# The density of ZrHf3O8 (I-42m) as a function of share of Hf replaced by Ti

Using the unnamed code with r2SCAN, we search for the share of Hf replaced by Ti giving ZrHf3O8 (I-42m) a density of 9.5 g/cm³, within 0.2 g/cm³. The available settings are 0, 33.3, 66.7 and 100 %, and runs are limited to these.

The first run, at 100 %, gives 4.9 g/cm³. Since the opening run used a limiting setting and its value was too low, only one side is left to try. Running 66.7 % next gives 6.4 g/cm³.

Still short of the target, though in the right direction, we continue to 33.3 % and get 7.9 g/cm³. Not far enough yet. The next run, at 0 %, yields 9.4 g/cm³. That is close enough to the target of 9.5 g/cm³, and the search stops here.